## Locating a crystal with a chosen minimum optical phonon frequency among crystals of space group Cm

Using PBEsol in Quantum ESPRESSO, we went through 10 crystals of space group Cm one candidate at a time, looking for one with a minimum optical phonon frequency of 109.01 cm⁻¹, within 3.00 cm⁻¹. The mean nearest-neighbour distance of each candidate is known from earlier calculations and is listed below.

```
candidate	mean nearest-neighbour distance (Å)
Al2GaInN4	1.929
KNO2	1.638
AlGa2P2N	2.078
YSc2InN4	2.250
Al4As3P	2.416
GeSnS2	2.622
Al4SbAs3	2.479
YAl3N4	1.932
Li4VInO6	1.808
MgCd3Se2S2	2.529
```

Among crystals of space group Cm, a larger mean nearest-neighbour distance has mostly gone together with a lower minimum optical phonon frequency in earlier results. This trend guides which candidate we try next.

Calculating MgCd3Se2S2 first, we find a minimum optical phonon frequency of 37.76 cm⁻¹.

The value lies below the target, so we move to Li4VInO6, whose smaller mean nearest-neighbour distance of 1.808 Å should help. It gives 123.13 cm⁻¹.

A linear estimate from the two latest results points to a mean nearest-neighbour distance around 1.927 Å, and Al2GaInN4 (1.929 Å) is the nearest candidate still left. It gives 115.24 cm⁻¹.

From a linear estimate based on the last two results, the target corresponds to a mean nearest-neighbour distance near 2.025 Å. The closest remaining candidate is AlGa2P2N (2.078 Å), which yields 109.47 cm⁻¹.

That result lies within the tolerance, which makes this crystal the one sought. The search took four runs in total.